Target for WMoO6 (I4/mmm): a mean nearest-neighbour distance of 1.870 Å, within 0.001 Å. I vary the pressure and calculate each setting with PBEsol in VASP 6.6.1. My calculations are restricted to 0, 2.5, 5 and 7.5 GPa, so the answer has to come from those runs.

The first setting I try is 0 GPa. Result: 1.877 Å. The last result is too high, and pressure usually brings the atoms closer together. I therefore chose 2.5 GPa as the next setting. Result: 1.874 Å. Taking the last two points as a straight line puts the target at roughly 5.8 GPa, so I go to 5 GPa, the nearest setting. It gives 1.870 Å. The result matches the target of 1.870 Å closely enough, so I end the search.